Using PBE in the unnamed code, I compute the density of one candidate after another among 10 crystals that contain selenium until one is at 4.10 g/cm³ to within 0.10 g/cm³.

Known beforehand for all candidates: the mean atomic mass, as follows.

| candidate | structure | mean atomic mass (u) |
|---|---|---|
| Pb4TeSeS2 | P2/m | 137.44 |
| Mg5TeSe3S | Imm2 | 51.81 |
| BaSrH3Se6N | P-62c | 59.65 |
| Ag3AsSe3 | R3c | 90.78 |
| Mg7HgSe2S6 | Cm | 45.06 |
| NiCu2Se3 | P-6m2 | 70.45 |
| Zn3Cd2PbSe6 | Cm | 91.83 |
| BaZrSe3 | P6_3/mmc | 93.09 |
| CaFe2Se4 | spinel | 66.81 |
| RbMg2AsSe | I-4m2 | 57.59 |

I go by a trend among crystals that contain selenium: a higher mean atomic mass usually comes with a higher density.

I started with NiCu2Se3 and got 5.87 g/cm³. Too high. I moved to Mg7HgSe2S6, whose mean atomic mass is lower (45.06 u), and got 3.06 g/cm³. The linear estimate from the last two results is a mean atomic mass of about 54.46 u. The closest remaining candidate is Mg5TeSe3S, at 51.81 u, which gives 3.13 g/cm³. That is too low, so next is a crystal with a higher mean atomic mass: CaFe2Se4, at 66.81 u. It gives 4.99 g/cm³. A straight line through the last two results puts the target at a mean atomic mass of about 59.63 u. Among those left, BaSrH3Se6N comes nearest (59.65 u), and it gives 4.16 g/cm³. Good enough: this crystal meets the target, and it took five runs.